# Setting the lattice parameter b of BaZrAl2O6 (P2_1/m) by adjusting the pressure

At which pressure does the lattice parameter b of BaZrAl2O6 (P2_1/m) reach 9.63 Å, within 0.01 Å? Calculations with PET-MAD-S 1.6 in UPET answer this. Calculations can only be carried out at the following settings: 0, 1.5, 3 and 6 GPa.

Starting at 3 GPa, we obtain 9.59 Å. The value so far is too low. Since pressure usually shortens the lattice parameters, the next setting to try is 1.5 GPa, which gives 9.66 Å. Between the neighbouring settings 1.5 GPa and 3 GPa the result passes the target of 9.63 Å, but neither of them lands within the tolerance. Of the two, 1.5 GPa comes closest, giving 9.66 Å. Drawing a straight line between the two results, the target would be reached at about 2.1 GPa.